### The maximum zone-centre phonon frequency without LO shift of crystals of space group Cm and the search for a target value

Among 13 crystals of space group Cm, we search for one with a maximum zone-centre phonon frequency without LO shift of 190.25 cm⁻¹ within 20.00 cm⁻¹, calculating each candidate separately with PET-MAD-S 1.6 in UPET. Earlier calculations give the following values of bulk modulus for the candidates.

```
candidate,bulk modulus (GPa)
HfSi3Ge2C2,125
Ga6SbN5,130
Si9Ge,86
NbMoN2,288
Cd5HgTeSe5,45
GaIn4BN6,176
Si7Ge5,80
Li4Cu3Au3Ge2,78
TaWMoP3,202
Hf2Ti2CN3,236
GaIn2BiSb2,40
ZrWN,242
Ge3Sn5C2,65
```

The next candidate was chosen using a trend from earlier results for crystals of space group Cm: a higher bulk modulus mostly goes with a higher maximum zone-centre phonon frequency without LO shift.

ZrWN is calculated first, with a result of 620.47 cm⁻¹. The value lies above the target. The next candidate, Li4Cu3Au3Ge2, has a lower bulk modulus of 78 GPa and gives 297.24 cm⁻¹. Too high, so a crystal with a lower bulk modulus is tried: GaIn2BiSb2, at 40 GPa, which gives 201.92 cm⁻¹. This crystal meets the target within the tolerance, which ended the search after three runs.